Sought here is the biaxial strain in the (0001) plane at which W4Te7Se (P3m1) attains a minimum direct gap of 0.818 eV, within 0.020 eV, as calculated with r2SCAN+rVV10 in VASP. Geometries come from an earlier relaxation with rev-vdW-DF2. Calculations can only be run at -2, -1, 0, +1 and +2 %.

At 0 %, the first run gives 0.699 eV.

The result falls short of the target. To find which way to move, a second run is made at +2 %, with 0.509 eV.

According to a straight line through the last two runs, about −1.3 % should meet the target. The run at −1 %, the closest setting, gives 0.814 eV.

The target of 0.818 eV is met within the tolerance, and no further runs are needed.